Finding the strain along [001] under uniaxial stress that gives TiMoN (I-4m2) a chosen volume per atom

At which strain along [001] under uniaxial stress does the volume per atom of TiMoN (I-4m2) come to 11.473 Å³, within 0.010 Å³? This is answered with calculations using LDA in CP2K 2026.2. The choice is limited to -1, 0, +1 and +2 %, because runs were possible only at these settings.

The first run, at 0 %, gives 11.435 Å³. Up to this point the value was too low. It is known that stretching a crystal usually gives it more volume, so the search moved to +1 % and obtained 11.494 Å³. No available setting meets the target. The results for 0 % and +1 % enclose 11.473 Å³, yet both lie outside the tolerance. Of these, +1 % comes closest with 11.494 Å³. Interpolating in a straight line gives about +0.6 % for the setting that would match.